For MgSiAs2O8 (Amm2), the transverse strain should be 0.52 %, within 0.05 %. Which strain along [010] under uniaxial stress gives this? PBEsol calculations in VASP are used to find out. We can run the calculation at -2, -1, +1 and +2 % only.

The calculation at −1 % comes first. It gives 0.25 %. So far the value is too low. Since a crystal that is stretched in one direction usually shrinks across it, we move to −2 %. The result is 0.50 %. This meets the target 0.52 %. No further runs are needed.